Goal of this workflow: among 11 crystals of three elements, find one whose mean nearest-neighbour distance is within 0.030 Å of 2.558 Å. The candidates are calculated one at a time in CP2K 2026.2 at the optB88-vdW level.

The table below lists the mean atomic mass of each candidate, which is already known.

```
candidate          mean atomic mass (u)
CaPCl (I4mm)                         36
Sc2Ge2Te5 (Cm)                       97
TaSiC2 (P-4m2)                       58
NbSeS (R3m)                          68
BPO4 (I-4)                           18
WMoC2 (R-3m)                         76
Si4Ge3C (P-43m)                      43
InTl2Bi3 (P4/mmm)                   192
ZnSnS2 (P-6m2)                       62
Nb2Pd3Se8 (Pbam)                     87
GaIn3As4 (P-43m)                     89
```

The search draws on a trend seen in earlier results for crystals of three elements: a higher mean atomic mass mostly comes with a larger mean nearest-neighbour distance.

Our first calculation is for ZnSnS2, with a result of 2.468 Å. That is too low, so we move to a crystal with a higher mean atomic mass: NbSeS, at 68 u. It gives 2.540 Å. Since the value is within the tolerance, this is the crystal the search was meant to find.